Among 12 crystals that contain tantalum, the aim is to find one whose density of states near the Fermi level equals 0.38 states/eV per atom to within 0.01 states/eV per atom. Candidates are calculated one after another with rev-vdW-DF2 in VASP 6.6.1. Before these calculations, all structures were relaxed with PBE.

The table below lists each candidate together with its mean atomic mass, which is known beforehand.

```
candidate,structure,mean atomic mass (u)
TaGa3,I4/mmm,97.53
Ta2NbSi6,C222,69.26
HfTiTa2Si4,Pmm2,87.57
HfTa2NbSi4,Pmm2,93.20
TaAl3,I4/mmm,65.47
TiTaRe2,P2/m,150.31
ScTaN2,P6_3/mmc,63.48
TaNiSi2,Pmn2_1,73.95
ZrTa2NbN4,P3m1,75.26
Zr3Ta3Sn4,Amm2,129.14
Ta2Nb3C5,R-3m,70.07
ZrTaCN,P3m1,74.55
```

Earlier results for crystals that contain tantalum show that those with a higher mean atomic mass mostly have a higher density of states near the Fermi level. This guides the choice of candidates.

The search starts with HfTa2NbSi4, whose density of states near the Fermi level comes out as 0.47 states/eV per atom. To bring the value down, the next candidate is ZrTa2NbN4, with a lower mean atomic mass of 75.26 u. Its result is 0.43 states/eV per atom. Because the result is too high, TaAl3 is calculated next. Its mean atomic mass of 65.47 u is lower, and it yields 0.16 states/eV per atom. A straight line through the previous two results reaches the target at a mean atomic mass of about 73.45 u. Calculating TaNiSi2, the closest remaining candidate at 73.95 u, gives 0.54 states/eV per atom. A straight line through the last two results places the target at a mean atomic mass of about 70.38 u. Of the remaining candidates, Ta2Nb3C5 comes closest with 70.07 u, and it gives 0.37 states/eV per atom. This crystal fulfils the condition, which concludes the search.